## Mean nearest-neighbour distance of WMoN2 (Pmm2) as a function of biaxial strain in the (010) plane

Which biaxial strain in the (010) plane gives WMoN2 (Pmm2) a mean nearest-neighbour distance of 2.1897 Å, within 0.0009 Å? This is found by calculation, with PET-OMat-S in UPET 0.3.1. The available settings are 0, +1.5, +3 and +4.5 %, and no others.

At 0 %, the first calculation gives 2.1854 Å. +3 % is tried next because the value so far is too low and stretching a crystal usually moves its atoms apart. The result is 2.1959 Å. A straight line through the last two runs reaches the target at about +1.2 %. The nearest available setting, +1.5 %, gives 2.1899 Å. That is within the tolerance, so the search ends here.